For AuBr (single layer), the biaxial strain in its plane is varied until the minimum direct gap comes to 2.04 eV within 0.01 eV, with each run calculated by PBE in CP2K. At present, the calculations can be carried out at -1, 0, +1 and +2 % only.

Starting at 0 %, the calculation gives 1.98 eV. As the value is below the target and the direction is not yet known, a run at -1 % follows. The result is 1.93 eV. Next, +1 % is chosen as the setting nearest to +1.2 %, where a straight line through the last two runs meets the target. It gives 2.03 eV. With this result inside the tolerance, no further runs are needed.